Among 11 crystals of space group P2/m that contain platinum, which one has a bulk modulus of 203 GPa? The tolerance is 3 GPa. Candidates are calculated one after another with SevenNet-l3i5 in SevenNet.

Earlier calculations give the formation energy for every candidate. The following table lists them.

```json
[
  {"candidate": "Al7Co3Ni2Pt2", "formation energy (eV/atom)": -0.75},
  {"candidate": "Co4NiCu2Pt", "formation energy (eV/atom)": 0.03},
  {"candidate": "Al7Ni5Pt2", "formation energy (eV/atom)": -0.75},
  {"candidate": "Co2CuPt", "formation energy (eV/atom)": -0.01},
  {"candidate": "FeNiPt2", "formation energy (eV/atom)": -0.10},
  {"candidate": "CoNiPt2", "formation energy (eV/atom)": -0.04},
  {"candidate": "Ni2PtSi4Ge", "formation energy (eV/atom)": -0.31},
  {"candidate": "CoNi2Pt", "formation energy (eV/atom)": 0.00},
  {"candidate": "Al7Co5Pt2", "formation energy (eV/atom)": -0.74},
  {"candidate": "FeCo2Pt", "formation energy (eV/atom)": -0.07},
  {"candidate": "Mn3Co2Pt5", "formation energy (eV/atom)": -0.25}
]
```

Within crystals of space group P2/m that contain platinum, the formation energies and bulk moduli from earlier results mostly rise together. A higher formation energy thus points to a higher bulk modulus. This guides which candidate is tried next. Candidate one is Al7Co5Pt2. Its calculated bulk modulus is 193 GPa. The result falls short of the target. So we choose Ni2PtSi4Ge, whose formation energy is higher at -0.31 eV/atom. Its result is 141 GPa. Ni2PtSi4Ge does not follow the rule of thumb. Its result lies further from the target, so other factors besides formation energy matter. As the result falls short of the target, the search turns to a crystal with a higher formation energy, namely Co4NiCu2Pt (0.03 eV/atom), and obtains 205 GPa. This crystal meets the requirement. The search ends after three runs.